To find which of 11 crystals that contain lead has a transverse speed of sound of 1.3 km/s within 0.1 km/s, I calculated the transverse speed of sound for one candidate at a time with PBEsol in VASP 6.6.1.

The table below gives the known mean atomic mass of each candidate.

```
candidate	structure	mean atomic mass (u)
CdPbS2	C2/m	96
SrGe2PbO6	Fm-3m	54
Ni3Pb2S2	R-3m	94
ZnPb2Te3	P-3m1	144
GePbO4	Cmmm	57
Al2PbTe4	I422	110
Pb2SeS	Pmn2_1	131
BeAg2PbS4	I-42m	70
Pb2SeSO6	Pm	62
Mg3PbSe2S2	Cmmm	63
Li2MgPb	P6_3/mmc	61
```

Earlier results for crystals that contain lead show that those with a higher mean atomic mass mostly have a lower transverse speed of sound. That is a useful guide when choosing the next candidate.

The calculation for Al2PbTe4, the first candidate, gives 1.7 km/s. We are above the target, so I chose Pb2SeS, which has a higher mean atomic mass (131 u). The calculation gives 1.9 km/s. The result for Pb2SeS moved away from the target. The mean atomic mass is a guide here, not the whole story. To bring the value down, the next candidate needs a higher mean atomic mass. That is ZnPb2Te3, with 144 u, which gives 1.4 km/s. So this crystal is the one, found after three runs.